Which of 14 crystals that contain germanium reaches an effective hole mass of 1.693 mₑ, within 0.090 mₑ, is settled by calculation. With PBEsol in VASP 6.6.1, the candidates are treated one at a time.

The following table gives, for each candidate, the minimum direct gap obtained in earlier calculations.

| candidate | minimum direct gap (eV) |
|---|---|
| Ge2O3 (P2_1/c) | 1.87 |
| WGePbO6 (P2) | 3.68 |
| Si3Ge7 (Imm2) | 0.76 |
| Si3Ge2 (R3m) | 0.85 |
| SrGe6N8 (Imm2) | 3.20 |
| GeSnSe4 (I-4) | 1.14 |
| GeO2 (I4_1/amd) | 2.90 |
| Mg2TiGeO6 (C2/m) | 2.42 |
| Zr2HfGeO8 (P-4m2) | 1.11 |
| Zr3Ge3N8 (C2) | 1.51 |
| Si11Ge (Pmm2) | 0.54 |
| Si3Ge3N8 (Imm2) | 2.08 |
| Sr6GeO8 (Fm-3m) | 1.88 |
| MgGeAsN (P3m1) | 0.98 |

For crystals that contain germanium, previous results indicate that the minimum direct gap and the effective hole mass tend to rise together, those with a larger minimum direct gap mostly having a larger effective hole mass. We use this to pick candidates. The search starts with MgGeAsN. Its effective hole mass is 0.182 mₑ. To bring the value up, we move to a larger minimum direct gap and take Mg2TiGeO6, at 2.42 eV. The calculation gives 0.974 mₑ. The value falls short, so we pick SrGe6N8, whose minimum direct gap is larger at 3.20 eV. It yields 1.311 mₑ. The result lies below the target. We therefore turn to a crystal with a larger minimum direct gap, namely WGePbO6 (3.68 eV), and obtain 2.906 mₑ. At this point the search ends without a match. The results so far, together with the rule that guided the search, indicate that the crystal we want should have a minimum direct gap between 3.20 eV and 3.68 eV. None of the untried candidates falls in that range. The closest result came from SrGe6N8, at 1.311 mₑ.